Which of the 10 crystals of space group Pmm2 has an effective hole mass of 0.092 mₑ, to within 0.020 mₑ? Calculations with LDA in the unnamed plane-wave code answer this, taking one candidate at a time. For each candidate, the band gap is available from earlier calculations. The values are these:

\begin{tabular}{lr}
\hline
candidate & band gap (eV) \\
\hline
Zr2SnPbO6 & 1.5 \\
AlGa3SbAs3 & 0.4 \\
Cs2CdPbBr6 & 0.5 \\
Cs2Pb2IBr2Cl3 & 1.4 \\
SrTiSeO2 & 1.1 \\
Cs2ZnPbBr6 & 1.8 \\
Cs2MgPbBr6 & 1.9 \\
AlGa3SbP3 & 0.7 \\
Ta3SbO10 & 1.5 \\
SrTiSnPbO6 & 2.8 \\
\hline
\end{tabular}

In earlier results for crystals of space group Pmm2, the effective hole mass mostly rises with the band gap: a larger band gap goes with a larger effective hole mass. The candidates are chosen accordingly.

The first candidate is Zr2SnPbO6, with an effective hole mass of 0.530 mₑ. The value is above the target, which calls for a smaller band gap. SrTiSeO2, at 1.1 eV, gives 0.308 mₑ. From a straight line through the two latest results, the band gap sought is about 0.7 eV, so AlGa3SbP3, whose band gap of 0.7 eV is nearest among those remaining, is calculated next. It gives 0.200 mₑ. The result exceeds the target. The next candidate has a smaller band gap: Cs2CdPbBr6 (0.5 eV), giving 0.213 mₑ. Deviation: the result for Cs2CdPbBr6 lies further from the target, although its band gap suggested otherwise. The band gap is not decisive by itself. The search is continued. Since the value lies above the target, AlGa3SbAs3 is chosen for its smaller band gap of 0.4 eV. It yields 0.084 mₑ. The tolerance is met, and this crystal is the one looked for. The search took five runs.